At which biaxial strain in the (010) plane does the density of AgCNO (Cmcm) reach 4.18 g/cm³, within 0.01 g/cm³? Runs with r2SCAN+D4 in the unnamed code answer this. Runs are restricted to -0.8, 0, +0.8 and +1.6 %, and the search is confined to these settings.

Starting at +1.6 %, the result is 4.12 g/cm³.

It is known that stretching a crystal usually lowers its density. Because the current value is too low, the next run used +0.8 % and obtained 4.16 g/cm³.

The last step went the right way but not far enough, so -0.8 % comes next. It gives 4.25 g/cm³.

With the target between the results at -0.8 % and +0.8 %, the run at 0 % follows and gives 4.22 g/cm³.

No setting reaches the target. The neighbouring settings 0 % and +0.8 % bracket 4.18 g/cm³, but neither result is within the tolerance. The closer one is +0.8 %, at 4.16 g/cm³, and a straight line between the two results would reach the target at about +0.53 %.